Which of 15 crystals of space group Immm has a linear thermal expansion coefficient at 300 K of 4.62 ×10⁻⁶/K, within 0.90 ×10⁻⁶/K? Candidates are calculated one at a time, using PET-OMAD-S in UPET. Each candidate has a shear modulus from earlier calculations. These are listed below.

| candidate | shear modulus (GPa) |
|---|---|
| Ca2CdPd2 | 25 |
| SiGe3O8 | 140 |
| SiSn3O8 | 92 |
| TaPd2 | 79 |
| Ge3PbO8 | 77 |
| CoW2B2 | 203 |
| FeW2B2 | 187 |
| Ca2CuO3 | 67 |
| ZrTa2C3 | 155 |
| Rb6TeSe2 | 6 |
| Ba5Se4S | 21 |
| Si3GeO8 | 185 |
| RbO | 8 |
| ZrHf2C3 | 152 |
| VPt2 | 116 |

The choice is guided by earlier results for crystals of space group Immm. There, a higher shear modulus usually means a smaller linear thermal expansion coefficient at 300 K. Ba5Se4S is calculated first. It gives 14.64 ×10⁻⁶/K. Too high. VPt2, with a higher shear modulus of 116 GPa, comes next. It yields 8.22 ×10⁻⁶/K. The linear estimate calls for a shear modulus near 169 GPa. The closest remaining candidate is ZrTa2C3, with 155 GPa. The result is 5.57 ×10⁻⁶/K. Linear estimate for the shear modulus: about 169 GPa. Nearest remaining candidate: Si3GeO8, at 185 GPa. Result: 4.72 ×10⁻⁶/K. This is the crystal sought. The search ends.